We seek the pressure at which TaS2 (CdI2 type) has a lattice parameter c of 5.43 Å, to within 0.02 Å, and determine it with PBE+D3(BJ) calculations in VASP. Calculations are available only at the following settings: 0, 2, 4 and 8 GPa.

Starting at 0 GPa, we find 5.78 Å. The value so far is too high. Since pressure usually shortens the lattice parameters, the next setting lies on the side that corrects this, and it is 4 GPa. It gives 5.56 Å. The last two runs, joined by a straight line, point to roughly 6.4 GPa. At 8 GPa, the nearest available setting, the result is 5.44 Å. The target of 5.43 Å is thus met within the tolerance, and the search ends.